**Determining the thickness of a film with (11-20) faces needed for a given electron affinity of ZnSe (R3m)**

We wish to determine the thickness of a film with (11-20) faces that brings the electron affinity of ZnSe (R3m) to 3.32 eV, to within 0.02 eV. The calculations are made in the unnamed plane-wave code with HISS. Before these calculations were made, the structures were relaxed with HSE06. The calculations can be carried out only at the following settings: 4, 6, 8 and 10 Å.

Our starting point is 4 Å, which gives 2.91 eV.

With the first run at an end of the range and its result too low, the remaining candidates lie on one side. 8 Å is run next and gives 3.32 eV. The value agrees with the target of 3.32 eV within the tolerance, which concludes the search after two runs.